Task: find the pressure at which the band gap of FeS2 (Pa-3) reached 0.379 eV, within 0.005 eV. Calculations were run with PBE in GPAW. We could run the calculations at 0, 5, 10, 15 and 20 GPa, and at no other settings.

The first run, at 0 GPa, gave 0.411 eV. The first run had used a setting at one end of the range, and its result was too high. Only settings on one side were left, so 10 GPa came next. It gave 0.355 eV.

A linear estimate placed the target at about 5.7 GPa. The run was made at 5 GPa instead, as the nearest possible setting, and gave 0.381 eV. That met the target within the tolerance. The search was closed after three runs.